## Which biaxial strain in the (0001) plane gives MoTe2 (P6_3/mmc) the desired in-plane stress

The goal is an in-plane stress of 1.2 GPa for MoTe2 (P6_3/mmc), within 0.2 GPa. We vary the biaxial strain in the (0001) plane and calculate with rev-vdW-DF2 in VASP 6.6.1. Calculations are available only at -1.5, -0.75, +0.75 and +1.5 %.

At -0.75 %, the result is -1.2 GPa. The current result is too low. It is known that more stretching needs more tensile stress. The search therefore moves to +0.75 %, which gives 1.1 GPa. The tolerance is met, and the search ends here.